The aim is to find the share of Ga replaced by B that brings the density of AlGa3P4 (P-43m) to 3.289 g/cm³, within a tolerance of 0.050 g/cm³. The calculations are carried out with PET-OMAD-S+D3(BJ) in UPET. The accessible settings are limited to 0, 33.3, 66.7 and 100 %, and the answer is therefore confined to these values.

A first calculation was made at 0 %. It gave 3.802 g/cm³. Because the first run was made at the extreme setting and its result was too high, the search can proceed in one direction only. The run at 66.7 % followed and gave 3.312 g/cm³. The target is thus met within the tolerance, and the search concludes.